At what biaxial strain in the (001) plane does the band gap of Ba2TiSnO6 (P4/mmm) come to 3.215 eV, within a tolerance of 0.007 eV? Calculations with HSE06 in VASP are used to find out. The geometries are taken from an earlier relaxation carried out with PBE. Calculations for this entry are available only at -3, -2, -1 and 0 %.

The first run, at 0 %, gives 3.134 eV.

The opening run sat at the end of the available range and fell short of the target. Only one direction is left to try, so -2 % follows, with a result of 3.244 eV.

The results at -2 % and 0 % enclose the target. The run at -1 %, which lies between them, comes out at 3.216 eV.

With this the result falls inside the tolerance, so no further runs are needed.

Between the runs, the value should pass through exactly 3.215 eV at about -0.99 %.